**Screening crystals of three elements for a specified longitudinal speed of sound**

The aim is to identify, among 10 crystals of three elements, a crystal whose longitudinal speed of sound is 6.80 km/s to within 0.08 km/s. Candidates are calculated one after another with MACE-MPA-0 using MACE. Values of mean nearest-neighbour distance from earlier calculations are available for all candidates and are shown here.

| candidate | structure | mean nearest-neighbour distance (Å) |
|---|---|---|
| NiSiN2 | P3m1 | 1.7847 |
| CdSnO3 | R3c | 2.1057 |
| NbVC | P3m1 | 2.0943 |
| Pd4SiGe | P-6 | 2.5022 |
| MnPtGe | P4_2/mmc | 2.6163 |
| Y3AlO | Pm-3m | 2.5766 |
| Hf5CO4 | R-3m | 2.2511 |
| Fe6Co5Ni | Pmmm | 2.4708 |
| Zr3MoN2 | Imm2 | 2.1778 |
| Cr3GaN | Pm-3m | 2.0701 |

The search draws on a tendency seen in earlier results for crystals of three elements, where those with a larger mean nearest-neighbour distance mostly have a lower longitudinal speed of sound.

Calculated first, CdSnO3 has a longitudinal speed of sound of 5.72 km/s.

Since the result is below target, NiSiN2 is chosen for its smaller mean nearest-neighbour distance of 1.7847 Å. It gives 6.78 km/s.

The result is close enough to 6.80 km/s, so this is the crystal that was looked for. The search took two runs.